Matching a target band gap within a set of crystals of space group R3

Which of 12 crystals of space group R3 has a band gap of 6.32 eV, within 0.20 eV? We calculate the band gap with GLLB-SC in GPAW, one candidate after another. The calculations start from crystal structures relaxed with LDA.

We start from the known mean atomic mass of the candidates, listed below.

```json
[
  {"candidate": "NaLiTaVO6", "mean atomic mass (u)": 36},
  {"candidate": "Mg2TiGeO6", "mean atomic mass (u)": 27},
  {"candidate": "Ga3InO6", "mean atomic mass (u)": 42},
  {"candidate": "Cd6TeSe5", "mean atomic mass (u)": 100},
  {"candidate": "Li2NbBiO6", "mean atomic mass (u)": 41},
  {"candidate": "Fe3RuC4", "mean atomic mass (u)": 40},
  {"candidate": "Hf3Si3N8", "mean atomic mass (u)": 52},
  {"candidate": "Mg2SiGeO6", "mean atomic mass (u)": 25},
  {"candidate": "ScAl5N6", "mean atomic mass (u)": 22},
  {"candidate": "Zn6TeSe5", "mean atomic mass (u)": 76},
  {"candidate": "Zn2GeSnO6", "mean atomic mass (u)": 42},
  {"candidate": "Sc3GaO6", "mean atomic mass (u)": 30}
]
```

Earlier results establish a rule that holds for crystals of space group R3: as the mean atomic mass rises, the band gap mostly falls. This rule steers the search.

The first candidate is NaLiTaVO6, and its band gap comes out as 3.70 eV. The result is too low. A lower mean atomic mass points to ScAl5N6, with 22 u, and the calculation gives 6.41 eV. With this value within the tolerance, the search has found its crystal after two runs.